Choosing the biaxial strain in the (111) plane at which HgSe (zinc blende) attains a required maximum zone-centre phonon frequency without LO shift

For HgSe (zinc blende), which biaxial strain in the (111) plane gives a maximum zone-centre phonon frequency without LO shift of 122.41 cm⁻¹, within 0.50 cm⁻¹? We answer this with calculations in GPAW, using PBE. Calculations can be run only at the following settings: -2.4, -1.2, 0, +1.2 and +2.4 %.

A first calculation at 0 % yields 114.03 cm⁻¹. The value is too low. A single run cannot tell us in which direction to move, so we try −1.2 % next, which gives 118.34 cm⁻¹. The last two points, joined by a straight line, reach the target at about −2.3 %. The closest available setting, −2.4 %, gives 122.34 cm⁻¹. The value lies inside the tolerance, so the search finishes with three runs.